This section searches 11 films with (0001) faces for one whose surface energy is 0.30 J/m², within 0.04 J/m². Each candidate is calculated separately with PET-OMAD-S in UPET 0.3.1. The candidates and their mean nearest-neighbour distances, taken from earlier calculations, are as follows.

| candidate | crystal structure | film | mean nearest-neighbour distance (Å) |
|---|---|---|---|
| GaInO3(0001) | R-3 | 18.8 Å | 1.988 |
| GaAs(0001) | R-3m | 20.0 Å | 2.459 |
| NbGe2(0001) | P6_222 | 11.4 Å | 2.626 |
| WPb2(0001) | P6_222 | 12.7 Å | 2.851 |
| ScSn3(0001) | P6_3/mmc | 8.4 Å | 3.046 |
| In2S3(0001) | R-3c | 11.9 Å | 2.560 |
| GeO2(0001) | P3_221 | 9.6 Å | 1.743 |
| Pb(0001) | hcp | 14.6 Å | 3.411 |
| WSn2(0001) | P6_222 | 10.0 Å | 2.775 |
| SrIn3(0001) | P6_3/mmc | 10.0 Å | 3.198 |
| GeSb2Te2Se2(0001) | R-3m | 13.0 Å | 2.871 |

Among films with (0001) faces, earlier calculations indicate that those with a larger mean nearest-neighbour distance generally have a lower surface energy, and the selection was made on this basis. GeO2(0001) is calculated first and gives 0.65 J/m². The value exceeds the target. The next candidate therefore has a larger mean nearest-neighbour distance: GaInO3(0001), at 1.988 Å, which gives 1.16 J/m². For GaInO3(0001), the value departs from the target against the expected trend. This shows that other factors besides the mean nearest-neighbour distance play a part. The search continues. Since the result is too high, GeSb2Te2Se2(0001) is chosen next for its larger mean nearest-neighbour distance of 2.871 Å. Its calculated value is 0.28 J/m². As the result lies within the tolerance, the search ended with this crystal.